Finding the thickness of a film with (11-20) faces that gives GeTe (R3m) a set surface energy

The surface energy of GeTe (R3m) depends on the thickness of a film with (11-20) faces. We look for the setting that gives 0.205 J/m², within 0.004 J/m². Each run uses PBE in VASP 6.6.1. We can run the calculation only at 4.2, 8.4, 12.7 and 16.9 Å.

The search starts at 12.7 Å, with a result of 0.232 J/m². The result lies too high. A single run cannot show the trend. We test 16.9 Å and get 0.253 J/m². This moves away from the target. So the next run uses 4.2 Å, in the opposite direction. It yields 0.167 J/m². The target lies between the results at 4.2 Å and 12.7 Å. So we try 8.4 Å, between the two. It gives 0.206 J/m². This is close enough. We end the search here.